To see at which pressure NaScHf2O6 (I-42m) attains a minimum direct gap of 3.28 eV, within 0.01 eV, we run a sequence of calculations with PBE in Quantum ESPRESSO. The calculations are limited to a fixed set of settings, namely 0, 4, 8 and 16 GPa, and no values in between are available.

A first run at 8 GPa yields 3.33 eV.

We are too high, but one run does not show which direction lowers the value. A second run at 0 GPa gives 3.20 eV.

If we draw a straight line through the last two points, it meets the target near 4.9 GPa. We take 4 GPa, the closest setting we have, and obtain 3.28 eV.

The result is close enough to the target of 3.28 eV, and no further runs are needed.